Which of the 9 films that contain potassium has an ionisation energy of 5.3 eV, within 0.1 eV? To answer this, candidates were calculated one after another with PBE in VASP. The table below gives the band gap of every candidate as known from previous calculations.

```
candidate	crystal structure	film	band gap (eV)
KI(001)	rock salt	10.8 Å	3.91
KSbS2(001)	C2/c	11.9 Å	1.47
K2TaAgS4(010)	Fddd	16.9 Å	1.84
KLaHf2O6(100)	Imm2	5.9 Å	3.39
KMgSb(100)	P4/nmm	19.4 Å	1.02
RbKLa2Te4(010)	C2/m	7.1 Å	1.24
KYF4(11-20)	R-3m	8.1 Å	6.39
K2CdSiSe4(100)	I-4	3.8 Å	1.59
KClO4(001)	Pnma	11.2 Å	5.43
```

Among films that contain potassium, earlier results show that a larger band gap generally goes with a higher ionisation energy. This trend guided the choice of candidates.

For the first candidate, KClO4(001), the calculation gave 7.4 eV. To lower the value, a candidate with a smaller band gap was selected. K2TaAgS4(010), with 1.84 eV, gave 5.1 eV. The result lies below the target. The next candidate, KLaHf2O6(100), has a larger band gap (3.39 eV) and gave 5.3 eV. This crystal thus satisfies the target of 5.3 eV and concludes the search.